Target: a volume per atom of 20.1 Å³, within 0.8 Å³. Candidates: 12 crystals that contain gallium. Method: PBEsol in the unnamed code, one calculation at a time.

The mean atomic mass is known for all of them. It is listed below.

| candidate | mean atomic mass (u) |
|---|---|
| Al4GaSb5 (R3m) | 78.65 |
| V6Al5Ga (C2/m) | 42.52 |
| GaAlN2 (P-4m2) | 31.18 |
| AlGaIn2S6 (R3) | 51.87 |
| Ga3SbAsP (Imm2) | 72.80 |
| Ga3In2Sb5 (R3m) | 104.76 |
| SrTiGa2O6 (P4/mmm) | 37.09 |
| GaAl3N4 (R3m) | 25.84 |
| GaIn5P6 (P31m) | 69.14 |
| Ga2BC2 (I4/mmm) | 34.86 |
| Ga4In8Sb10PN (P3m1) | 102.50 |
| LuYGa2O6 (Imm2) | 49.93 |

For crystals that contain gallium, a higher mean atomic mass mostly goes with a larger volume per atom. We use this to pick the next candidate. First candidate: SrTiGa2O6, giving 10.7 Å³. The last result is too low. So a crystal with a higher mean atomic mass is next: GaIn5P6, with 69.14 u. It gives 24.4 Å³. By a linear estimate the target lies at a mean atomic mass near 59.08 u. Among those left, AlGaIn2S6 is closest (51.87 u). Its result: 19.7 Å³. The tolerance is met, so this is the crystal we wanted.